At which shear strain ε_xy does the energy above the undeformed crystal of CdSe (zinc blende) come to 1.1 meV/atom, within 0.2 meV/atom? Calculations with r2SCAN, carried out in the unnamed plane-wave code, are used to answer this. Calculations can be carried out only at the following settings: +0.29, +0.57, +0.86, +1.14, +1.43, +1.71 and +2 %.

The initial calculation at +1.43 % yields 1.7 meV/atom. It is known that the energy rises as the crystal is deformed further. As the value so far is too high, the next setting lies on the side this indicates, and the run at +0.86 % gives 0.6 meV/atom.

The target lies between the results at +0.86 % and +1.43 %, so the next run is made at +1.14 %, which lies between them. It gives 1.1 meV/atom. This lies within the tolerance of the target value, and no further runs are needed.